## Matching a wanted maximum zone-centre phonon frequency without LO shift within elemental crystals

I searched 12 elemental crystals for a maximum zone-centre phonon frequency without LO shift of 396 cm⁻¹, with a tolerance of 10 cm⁻¹, calculating one candidate at a time with optB88-vdW in SIESTA 5.4.2.

I collected the mean nearest-neighbour distance of the candidates from earlier calculations in this table:

| candidate | mean nearest-neighbour distance (Å) |
|---|---|
| Ag (hcp) | 2.9305 |
| Mg (hcp) | 3.1731 |
| Cu (hcp) | 2.5439 |
| Si (P6_3/mmc) | 2.3847 |
| Li (hcp) | 3.0234 |
| Au (hcp) | 2.9369 |
| Fe (hcp) | 2.3998 |
| Ir (hcp) | 2.7473 |
| Te (P3_221) | 2.9586 |
| Al (hcp) | 2.8492 |
| Tl (hcp) | 3.4786 |
| Sn (P6_3/mmc) | 2.8886 |

I chose the next candidate using a trend from earlier results: for elemental crystals, a larger mean nearest-neighbour distance mostly means a lower maximum zone-centre phonon frequency without LO shift. The first candidate is Mg, and its maximum zone-centre phonon frequency without LO shift comes out as 254 cm⁻¹. The value is too low, so Al is tried next for its smaller mean nearest-neighbour distance of 2.8492 Å. It gives 269 cm⁻¹. That is too low. The next candidate has a smaller mean nearest-neighbour distance. It is Cu, at 2.5439 Å, and it gives 245 cm⁻¹. That result for Cu goes against the trend, so the mean nearest-neighbour distance alone doesn't decide it. I continued from this point. To bring the value up, Si is chosen for its smaller mean nearest-neighbour distance (2.3847 Å). Result: 502 cm⁻¹. A linear estimate from the last two results gives a mean nearest-neighbour distance of roughly 2.4504 Å, so I went with Fe (2.3998 Å), the closest left, and got 399 cm⁻¹. This crystal is the one I was searching for.